## Locating a required band gap among crystals of three elements

This search aims to identify, among 14 crystals of three elements, one whose band gap equals 8.00 eV within 0.20 eV. The band gap of each candidate is computed individually with HSE06@PBE in GPAW. The underlying structures are those obtained from an earlier relaxation with r2SCAN. The table below gives the known mean atomic mass of every candidate.

```
candidate  structure  mean atomic mass (u)
Ba2CdS3         Pnma                 80.54
LaCO            C2/m                 55.64
Ge2N2O        Cmc2_1                 37.85
ZnBe2Br6        C222                 62.54
Al2SiO5         C2/c                 20.26
SnClF         P4/nmm                 57.72
SrPbO3        I4/mcm                 68.56
In5AsP4           Cm                 77.29
Zn6Te5S        P-4m2                 88.53
Zn2TeSe        P-4m2                 84.33
LaBi3O8           Cm                 74.49
LiGaSe2        I-42d                 58.65
K2GeBr6        Fm-3m                 70.03
NaRhO2          R-3m                 39.47
```

In earlier results for crystals of three elements, the mean atomic masses and band gaps mostly move in opposite directions: a higher mean atomic mass goes with a smaller band gap. The search draws on this.

For Ba2CdS3, the first candidate, the result is 3.09 eV.

To bring the result up, a candidate with a lower mean atomic mass is needed. The next calculation is for NaRhO2, with a mean atomic mass of 39.47 u, and gives 3.09 eV.

Because the result lies below the target, the choice falls on a crystal with a lower mean atomic mass, namely Al2SiO5 (20.26 u). The calculated value is 7.94 eV.

With this result inside the tolerance, the search identifies this crystal as the one sought.